### Among crystals of two elements, a crystal with the wanted density

We search 11 crystals of two elements for a density of 4.5 g/cm³, within 0.2 g/cm³, and calculate the density for one candidate at a time with PBE+D3(BJ) in VASP.

Each candidate comes with a known mean atomic mass, listed in the table below.

| candidate | mean atomic mass (u) |
|---|---|
| ZrI4 (P2/c) | 119.76 |
| H2O (P4_2nm) | 6.00 |
| W2Se (P4/nmm) | 148.88 |
| CuCl2 (CdI2 type) | 44.82 |
| La3In (Cu3Au type) | 132.89 |
| GeO2 (I4/m) | 34.88 |
| CaGe2 (I4/mmm) | 61.78 |
| SbBr3 (C2/m) | 90.37 |
| ScSe (rock salt) | 61.96 |
| WS2 (CdI2 type) | 82.65 |
| BiI (rock salt) | 167.94 |

To choose the next candidate, I rely on earlier results for crystals of two elements: those with a higher mean atomic mass mostly have a higher density.

1. We begin the search with ZrI4. Its density comes out as 5.0 g/cm³.
2. With the result above the target, we turn to a lower mean atomic mass. The candidate SbBr3 has a mean atomic mass of 90.37 u and gives 4.4 g/cm³.

That is close enough to 4.5 g/cm³, and the search ends with this crystal.